Which of 10 crystals that contain zinc has a band gap of 2.711 eV, to within 0.100 eV? We calculate the band gap for one candidate at a time, using MS2 in GPAW. Note for beginners: the structures were not relaxed with the same method. That step was done beforehand with LDA.

We can make use of the mean atomic mass, which is known for every candidate and given in this table.

| candidate | mean atomic mass (u) |
|---|---|
| Zn2SeS (P-4m2) | 60.45 |
| Li6Zn2Pt6GeSn (Fmm2) | 95.89 |
| ZnAlBiS4 (I-4) | 61.37 |
| ZnSe (zinc blende) | 72.18 |
| Zn4Se3S (P-43m) | 66.31 |
| Zn2SeS (R3m) | 60.45 |
| Zn4SeS3 (P-43m) | 54.58 |
| ZnS (zinc blende) | 48.72 |
| ZnAlGaS4 (I-4) | 41.48 |
| Li6Zn2Ir6GeSn (Fmm2) | 94.82 |

In earlier results for crystals that contain zinc, the mean atomic mass and the band gap mostly move in opposite directions, with a higher mean atomic mass going with a smaller band gap. This tells us which candidate to pick. First, ZnAlBiS4: the calculation gives 1.241 eV. Too low. Following the rule of thumb, we move to a lower mean atomic mass and try ZnAlGaS4 (41.48 u), which gives 3.450 eV. Using a linear estimate from the last two results, the target should lie at a mean atomic mass of about 48.13 u. The nearest candidate left is ZnS, at 48.72 u, which gives 2.712 eV. ZnS meets the target with 2.712 eV.